We require the biaxial strain in the (0001) plane that brings the mean nearest-neighbour distance of CoCuSi4 (R-3m) to 2.3346 Å (tolerance 0.0010 Å). Runs were made with VASP at the PBEsol level. Runs are limited to 0, +1.5, +3 and +4.5 %, and no intermediate settings are available.

Starting at 0 %, the value obtained is 2.3063 Å. With the current result too low, the search moves to +1.5 %, because stretching a crystal usually moves its atoms apart. The new value is 2.3164 Å. On a linear estimate the target lies at roughly +4.2 %, so the next run was at +4.5 %. It gives 2.3344 Å. The value falls within tolerance, which concludes the search after three runs.

For reference, all runs are tabulated below in chronological order.

| strain (%) | mean nearest-neighbour distance (Å) |
|---|---|
| 0 | 2.3063 |
| 1.5 | 2.3164 |
| 4.5 | 2.3344 |